The aim was to find the biaxial strain in the (0001) plane that brings the mean nearest-neighbour distance of Ga4InN5 (R3m) to 1.9837 Å, within a tolerance of 0.0010 Å, on the basis of PET-OMat-S calculations carried out in UPET. Runs can be carried out only at -3, -1.5, 0 and +1.5 %, with no intermediate settings.

We began at -3 %, which yields 1.9640 Å. So far the value is too low. It is known that stretching a crystal usually moves its atoms apart, and the search therefore continues with 0 %, for which we obtain 1.9778 Å. The linear estimate based on the last two runs is about +1.3 %, and the closest setting that can be used, +1.5 %, gives 1.9833 Å. The result lies close enough to 1.9837 Å to fall within the tolerance, and no further runs are needed.